**Searching crystals of the CdI2 type for a target density**

To find which of 10 crystals of the CdI2 type reaches a density of 4.330 g/cm³ within 0.400 g/cm³, the candidates are calculated in turn with optB88-vdW in SIESTA.

The mean atomic mass of each candidate is already known and is listed below.

| candidate | mean atomic mass (u) |
|---|---|
| SiTe2 | 94.4 |
| HfTe2 | 144.6 |
| Cu2Pt | 107.4 |
| TaS2 | 81.7 |
| TaSe2 | 113.0 |
| MgI2 | 92.7 |
| ZrS2 | 51.8 |
| Ta2C | 124.6 |
| CdCl2 | 61.1 |
| IrTe2 | 149.1 |

Previous results for crystals of the CdI2 type point to a common trend, in which candidates with a higher mean atomic mass mostly have a higher density. This trend is used to pick the next candidate.

The first crystal to be calculated is Ta2C, and the result is 14.811 g/cm³. Since the value is too high, a candidate with a lower mean atomic mass is chosen next. This is ZrS2, whose mean atomic mass is 51.8 u, and its result is 3.806 g/cm³. The last two results, joined by a straight line, meet the target at a mean atomic mass of about 55.3 u. Of the remaining crystals, CdCl2 (61.1 u) is closest. It gives 4.025 g/cm³. This value matches 4.330 g/cm³ within the tolerance, so this crystal is the one that was looked for.